The task is to find the biaxial strain in the (100) plane at which Mg2PN3 (Cmc2_1) has a mean nearest-neighbour distance of 1.7696 Å, within 0.0007 Å. The calculations are carried out with HSE06 in VASP. The runs are restricted to -2.4, -1.2, 0, +1.2 and +2.4 %, and no other settings can be used.

Starting at 0 %, we obtain 1.7741 Å. The value so far is too high. Since stretching a crystal usually moves its atoms apart, the next setting should be -1.2 %, which gives 1.7694 Å. This result is close enough to the target, so no further runs are needed. For exactly 1.7696 Å, interpolation between the runs gives about -1.15 %.